This entry searches 11 crystals of space group Immm that contain oxygen for one whose Young's modulus is 198 GPa to within 7 GPa. Candidates are calculated one after another with MACE-MPA-0, using MACE.

Values of the mean nearest-neighbour distance from earlier calculations are available for all candidates and are shown below.

```json
[
  {"candidate": "SiSn3O8", "mean nearest-neighbour distance (Å)": 1.918},
  {"candidate": "TiSi2GeO8", "mean nearest-neighbour distance (Å)": 1.828},
  {"candidate": "Ce2HfO6", "mean nearest-neighbour distance (Å)": 2.254},
  {"candidate": "La3Si2N3O4", "mean nearest-neighbour distance (Å)": 2.113},
  {"candidate": "La2TaN3O", "mean nearest-neighbour distance (Å)": 2.145},
  {"candidate": "La3Sn2N3O4", "mean nearest-neighbour distance (Å)": 2.216},
  {"candidate": "HfGeSn2O8", "mean nearest-neighbour distance (Å)": 1.991},
  {"candidate": "La3Ge2N3O4", "mean nearest-neighbour distance (Å)": 2.148},
  {"candidate": "ZrHf2SnO8", "mean nearest-neighbour distance (Å)": 2.098},
  {"candidate": "Si2GeSnO8", "mean nearest-neighbour distance (Å)": 1.843},
  {"candidate": "HfSi2SnO8", "mean nearest-neighbour distance (Å)": 1.851}
]
```

Earlier results for crystals of space group Immm that contain oxygen point to a tendency for the Young's modulus to be lower when the mean nearest-neighbour distance is larger, and the search makes use of this.

The crystal La3Sn2N3O4 comes first, and its Young's modulus turns out to be 164 GPa. That is too low, so a crystal with a smaller mean nearest-neighbour distance is chosen next: La2TaN3O, whose mean nearest-neighbour distance is 2.145 Å. It gives 216 GPa. The last two results, taken on a straight line, point to a mean nearest-neighbour distance of about 2.170 Å, so La3Ge2N3O4 is chosen, whose mean nearest-neighbour distance of 2.148 Å is closest among those left. It gives 202 GPa. The value is close enough to the target of 198 GPa, so the search ends with this crystal.